## The work function of films with (001) faces that contain selenium and a search for a set value

Among 9 films with (001) faces that contain selenium, we look for one with a work function of 3.247 eV, to within 0.060 eV. Candidates are calculated one after another with r2SCAN in the unnamed plane-wave code.

From earlier calculations, the candidates have the following mean nearest-neighbour distances:

| candidate | crystal structure | film | mean nearest-neighbour distance (Å) |
|---|---|---|---|
| CuPSe(001) | Pnma | 5.4 Å | 2.177 |
| Ta4InTe4Se4(001) | F-43m | 16.8 Å | 2.608 |
| PdSe2(001) | Pa-3 | 15.8 Å | 2.454 |
| Ni3Se4(001) | C2/m | 5.3 Å | 2.224 |
| ThBiSe(001) | P4/nmm | 8.7 Å | 3.172 |
| NbPSe(001) | Immm | 6.2 Å | 2.514 |
| TiSe(001) | Pnma | 12.5 Å | 2.539 |
| CsSeO4(001) | I4_1/amd | 10.9 Å | 1.889 |
| IrSnSe(001) | P2_1/c | 8.9 Å | 2.479 |

Earlier results for films with (001) faces that contain selenium show that those with a larger mean nearest-neighbour distance mostly have a smaller work function. This guides the choice of the next candidate.

First comes Ni3Se4(001), whose work function is 5.411 eV. Above the target: the next choice is Ta4InTe4Se4(001), with a larger mean nearest-neighbour distance of 2.608 Å, giving 4.834 eV. The value exceeds the target. A crystal with a larger mean nearest-neighbour distance is next, ThBiSe(001) with 3.172 Å, and it gives 3.266 eV. This is the crystal sought. It was found after three runs.